### Adjusting biaxial strain in the (100) plane to reach a chosen density in Si2GeN4 (Pm)

Goal: a density of 3.94 g/cm³ (within 0.01 g/cm³) for Si2GeN4 (Pm), to be reached by adjusting the biaxial strain in the (100) plane. All runs used PET-OMat-S in UPET 0.3.1. We could run the calculations at -3, -2, -1 and 0 %, and at no other settings.

The series began at 0 %, with a result of 3.88 g/cm³. The value so far was too low. Since stretching a crystal usually lowers its density, the next run used -2 %, on the side this pointed to, and gave 3.99 g/cm³. Fitting a straight line to the last two runs gave about -1.1 %. The closest setting on hand, -1 %, was run next and gave 3.93 g/cm³. The search ended here, since the result was inside the tolerance. Total: three runs.